The question is which of 17 crystals that contain zinc has a minimum direct gap of 1.099 eV, within 0.070 eV. The minimum direct gap is calculated with LDA in GPAW 26.7.0 with local orbitals, one candidate at a time. The crystal structures used here had been relaxed beforehand with r2SCAN.

For each candidate, the table gives the mean atomic mass, which is known in advance.

```
candidate    structure  mean atomic mass (u)
Zn3CdSeS3          R3m                  60.5
ZnCd2Se2S           Cm                  80.0
ZnCdTeSe          Pmm2                  96.1
MgZn3SeS3          R3m                  49.4
MgZnS2              Cm                  38.5
MgZnSe2             Cm                  61.9
ZnSe          wurtzite                  72.2
ZnCd5SeS5           Cm                  72.2
MgZnTe2             Cm                  86.2
ZnCdTe2             Cm                 108.2
Zn2SeS           P-4m2                  60.4
Zn3HgSeS3          R3m                  71.5
CdZnS2              Cm                  60.5
ZnCdGe2P4          I-4                  55.9
Mg3Zn2Pb3S8       C2/m                  67.6
Mg3Zn2Cd3S8       C2/m                  49.8
Zn3BeSeS3          R3m                  47.5
```

The choice is guided by earlier results for crystals that contain zinc, in which the minimum direct gap mostly falls as the mean atomic mass rises.

1. First to be calculated is Mg3Zn2Pb3S8, which comes out at 1.310 eV.
2. The value is too high, which points to a higher mean atomic mass. The next choice, ZnSe at 72.2 u, yields 1.125 eV.

This meets the target of 1.099 eV within the tolerance, so this crystal is the match, after two runs.